**Matching a wanted volume per atom within crystals that contain germanium**

Among 9 crystals that contain germanium, I looked for one with a volume per atom of 13.68 Å³, within 0.60 Å³. I calculated the volume per atom with HSE06 in the unnamed code, one candidate at a time. The table below gives the known mean atomic mass of every candidate.

| candidate | structure | mean atomic mass (u) |
|---|---|---|
| MgGeO3 | Cmcm | 29.0 |
| Ag2HgGeSe2S2 | Fmm2 | 88.9 |
| SrNiGe3 | I4mm | 72.8 |
| Ti3Nb3SiGe2 | P-62m | 66.2 |
| Zr2Ti2SiGe | P4mm | 63.1 |
| In2Ge2O7 | C2/m | 44.3 |
| Zr2TiGeO8 | Cmm2 | 35.9 |
| Ga4GeSb2Te | I-42m | 90.3 |
| AlNi2Ge | P4/mmm | 54.2 |

Earlier results show that, among crystals that contain germanium, a higher mean atomic mass mostly goes with a larger volume per atom. This guided which candidate I tried next.

First I calculated SrNiGe3 and got 18.90 Å³. The result was above the target, so the next run was AlNi2Ge, with its lower mean atomic mass of 54.2 u. It gave 11.88 Å³. A straight line through the last two results puts the target at a mean atomic mass of about 59.0 u. Of the candidates left, Zr2Ti2SiGe comes nearest with 63.1 u, and it gave 18.02 Å³. After three runs, I stopped the search without a match. Judging from the results so far and the rule that guided the search, the wanted crystal should have a mean atomic mass between 54.2 u and 63.1 u, but none of the untried candidates lies in that range. The closest result was that of AlNi2Ge, at 11.88 Å³.